# Screening crystals of space group R-3m for a given formation energy

Among 11 crystals of space group R-3m, the search looks for a formation energy of −2.72 eV/atom, allowing 0.09 eV/atom. Each candidate is calculated separately with LDA in SIESTA. The following table gives the mean atomic mass of each candidate, known before the search.

| candidate | mean atomic mass (u) |
|---|---|
| Zr4HfN5 | 61 |
| SnTe | 123 |
| Pb4As2Te2S5 | 107 |
| AuIrS2 | 113 |
| ZrGeO4 | 38 |
| Pb4Sb2Te2S5 | 114 |
| HgSnS2 | 96 |
| Ca3P2O8 | 24 |
| CaCN2 | 20 |
| YGaN2 | 47 |
| SiSn3S8 | 53 |

For crystals of space group R-3m, earlier results link a higher mean atomic mass to a higher formation energy in most cases. Candidates are chosen with this in mind.

Run 1: YGaN2, with a formation energy of −1.35 eV/atom. The result exceeds the target. Next comes Ca3P2O8, whose mean atomic mass is lower at 24 u. Result: −3.30 eV/atom. A straight line through the two latest results gives a mean atomic mass of about 31 u. ZrGeO4 comes nearest with 38 u, and its result is −2.70 eV/atom. The search ends with this crystal.